Among 11 crystals that contain lanthanum, one with a density of 5.2 g/cm³, within 0.2 g/cm³, is wanted. Calculations with PBEsol in SIESTA 5.4.2 treat one candidate at a time.

The mean atomic mass of every candidate is already known. The table lists it.

\begin{tabular}{lrr}
\hline
candidate & structure & mean atomic mass (u) \\
\hline
LaGaAu2O4 & C2/m & 83.32 \\
LiLaTa2O6 & P4/mmm & 60.37 \\
LaHfCoAu & Amm2 & 143.33 \\
SrLa2SnO6 & P2\_1/c & 58.01 \\
LaBi2ClO4 & P4/mmm & 82.04 \\
SrLa2Sn3O9 & P-3m1 & 57.70 \\
La2AsN & P4/nmm & 91.69 \\
LaNi2As2 & I4/mmm & 81.23 \\
Li3La & Fm-3m & 39.93 \\
La2SiGeO7 & Cm & 44.59 \\
LaMgNO & P4/mmm & 48.31 \\
\hline
\end{tabular}

Earlier work on crystals that contain lanthanum shows a common tendency. Those with the higher mean atomic mass mostly also have the higher density. The next candidate is chosen with this in mind. For LaBi2ClO4, the first candidate, the calculation yields 7.7 g/cm³. The value lies above the target. A lower mean atomic mass is called for, and LaMgNO, at 48.31 u, gives 5.3 g/cm³. The tolerance is satisfied. The search ends with this crystal.